Pressure required for a given change in volume per atom in GaInN2 (P3m1)

The aim is the pressure giving GaInN2 (P3m1) a change in volume per atom of -5.091 %, within 0.200 %, found by PBE calculations in VASP. Results are available solely for 2, 4, 6 and 8 GPa.

Initially, at 4 GPa, the value is -2.689 %. The value is too high, and one run does not show which way to go, so 2 GPa is tried next: -1.394 %. By a straight line through the two latest runs, the target lies at about 7.7 GPa, so 8 GPa is next, giving -5.034 %. This meets the target within the tolerance and concludes the search.